Screening of crystals that contain lutetium for a target volume per atom

This section searches 13 crystals that contain lutetium for one with a volume per atom of 10.791 Å³ to within 0.400 Å³, calculating the volume per atom of each candidate in turn with LDA in VASP 6.6.1.

The mean atomic mass of each candidate is already known:

```
candidate  structure  mean atomic mass (u)
Lu2TaN3O        Immm                 84.13
LuAuSn        P6_3mc                163.55
Lu2TiGeO6         R3                 56.64
LuYGaN3         P3m1                 62.60
La2LuYO6          Pm                 63.77
LuAuO2      P6_3/mmc                100.98
NaLuS2          R-3m                 65.52
LuAlO3           R-3                 49.99
CsLuFeO3        Imm2                 68.62
LaLu3B         Pm-3m                134.93
Lu2AlGaO6      P-6m2                 54.26
LaLu3N4        Pm-3m                 89.98
LuScAl2O6      P-3m1                 36.99
```

Trend for crystals that contain lutetium from earlier results: higher mean atomic mass, mostly larger volume per atom. The search follows this trend.

1. First, LaLu3B is calculated, giving 24.090 Å³.
2. This is too high, so a crystal with a lower mean atomic mass is next: LuScAl2O6, with a mean atomic mass of 36.99 u. It gives 10.459 Å³.

With a deviation from 10.791 Å³ inside the tolerance, this crystal is the one sought.